For GaIn3O6 (R3), runs with PET-MAD-S 1.6 in UPET search for the strain along [0001] under uniaxial stress that brings the density to 7.229 g/cm³, within 0.009 g/cm³. Sampling is restricted to -2.4, -1.2, 0, +1.2 and +2.4 %, with nothing in between.

First run: 0 %, giving 7.133 g/cm³. So far the result is too low. Because stretching a crystal usually lowers its density, the search turns to −1.2 %. The run there gives 7.177 g/cm³.

From the last two results, a straight line suggests roughly −2.6 %. The nearest choice is −2.4 %, which gives 7.223 g/cm³. The target of 7.229 g/cm³ is met within the tolerance, and the search is complete after three runs.